Calculations with r2SCAN in GPAW are made for one candidate at a time, to find which of 11 crystals that contain cobalt has a mean nearest-neighbour distance of 2.57 Å within 0.02 Å.

Each candidate is listed below with its mean atomic mass, known in advance.

| candidate | structure | mean atomic mass (u) |
|---|---|---|
| LaCo2B2 | I4/mmm | 56 |
| NaYCo4O8 | F-43m | 34 |
| Co2PtSi6 | I4/mmm | 53 |
| Zr3CoPd2Ge3 | Amm2 | 85 |
| Co3RuSi8 | Cmmm | 42 |
| Al4CoNiRu2 | Cmmm | 53 |
| HfCoBi | half-Heusler | 149 |
| NbCoSn | half-Heusler | 90 |
| Lu2Ga8Co | P4/mmm | 88 |
| Co2Ni2SiGe | P-6m2 | 56 |
| TaCo2Ir | P4/mmm | 123 |

Earlier results for crystals that contain cobalt indicate that a higher mean atomic mass mostly comes with a larger mean nearest-neighbour distance, and the candidates are chosen with this in mind.

The first candidate is NaYCo4O8, for which a mean nearest-neighbour distance of 1.95 Å is obtained.

The value lies below the target. The next candidate, TaCo2Ir, has a higher mean atomic mass (123 u) and yields 2.63 Å.

The result exceeds the target, and a candidate with a lower mean atomic mass is therefore chosen, namely NbCoSn (90 u). It yields 2.57 Å.

For NbCoSn, the result of 2.57 Å meets the target of 2.57 Å. The search required three runs.